The aim here is to find at which share of S replaced by Se the band gap of MoS2 (single layer) comes to 1.66 eV, within 0.01 eV. I answer this with PBEsol calculations in FLEUR MaX-R8.1. All calculations start from structures that I relaxed previously with PBE. Calculations can be carried out only at the following settings: 0, 16.7, 50, 83.3 and 100 %.

I started the search at 83.3 %, which gave 1.49 eV. The result is too low, but one point cannot show the direction of change, so I added a run at 100 %. This gave 1.45 eV. A straight line through the last two runs reaches the target at about 12 %. The nearest available setting is 16.7 %, which gave 1.64 eV. The last step moved in the right direction but not far enough, so I went on to 0 %, which gave 1.66 eV. This lies within the tolerance around the target of 1.66 eV, so I ended the search after four runs.